## Locating a target minimum optical phonon frequency within a set of elemental crystals

Calculations with MACE at the MACE-MPA-0 level were carried out candidate by candidate to find which of 13 elemental crystals has a minimum optical phonon frequency of 55.8 cm⁻¹ within 5.0 cm⁻¹.

The following table collects the bulk moduli of the candidates, which are known from earlier calculations.

| candidate | structure | bulk modulus (GPa) |
|---|---|---|
| Fe | hcp | 203 |
| Na | hcp | 8 |
| Si | P6_3/mmc | 86 |
| Hf | hcp | 119 |
| Sb | R-3m | 37 |
| Os | hcp | 432 |
| Si | I4_1/amd | 100 |
| Ni | hcp | 204 |
| Mg | hcp | 38 |
| Au | hcp | 136 |
| Be | hcp | 169 |
| Sn | P6_3/mmc | 39 |
| Co | hcp | 201 |

Earlier results for elemental crystals show that those with a higher bulk modulus mostly have a higher minimum optical phonon frequency. This guides the choice among the candidates. A first calculation for Fe gives 163.6 cm⁻¹. Being too high, this led us to a candidate with a lower bulk modulus, namely Si (I4_1/amd) (100 GPa), for which the calculation gives 141.6 cm⁻¹. With the result above the target, we turned to Sb, whose bulk modulus of 37 GPa is lower, and found 123.8 cm⁻¹. The value lies above the target, and the next candidate, Na, has a lower bulk modulus of 8 GPa. It yields 55.6 cm⁻¹. As this value agrees with 55.8 cm⁻¹ within the tolerance, this is the crystal sought, and the search ends here.